The question here is at which biaxial strain in its plane the effective hole mass of In2TeSe (single layer) reaches 0.82 mₑ, within 0.01 mₑ. Calculations with LDA in CP2K are used to answer it. Only the settings -1, 0, +1 and +2 % were available for the runs.

First, +2 % is tried, giving 0.66 mₑ.

Because the opening run already used the outermost setting and came out too low, the search could move in one direction only. The next run used +1 %, with the result 0.73 mₑ.

Drawing a straight line through the last two results puts the target at about -0.3 %, so the next run is at 0 %, the nearest setting available. It gives 0.81 mₑ.

Since this result is close enough to the target of 0.82 mₑ, the search ends.